### Si (Ia-3): solving for the share of Si replaced by Ge at a given lattice parameter a

Question: at which share of Si replaced by Ge does the lattice parameter a of Si (Ia-3) reach 7.0446 Å, within 0.0100 Å? We answer it with calculations using PBE in CP2K. The available settings are 0, 12.5, 50, 87.5 and 100 %. There are no runs at any other setting.

First run, at 50 %: 6.8581 Å. Too low, and one run alone gives no direction. At 0 % the result is 6.6580 Å. A straight line through the last two runs reaches the target at about 97 %. The nearest available setting is 100 %, which gives 7.0799 Å. Draw a straight line through the last two points: it hits the target near 92 %. We take 87.5 %, the closest setting, and get 7.0232 Å. So the target of 7.0446 Å is bracketed by the neighbours 87.5 % and 100 %, yet both fall outside the tolerance. That ends the search with no setting found. 87.5 % is closest, giving 7.0232 Å. On a straight line between the two, the target would sit at about 92 %.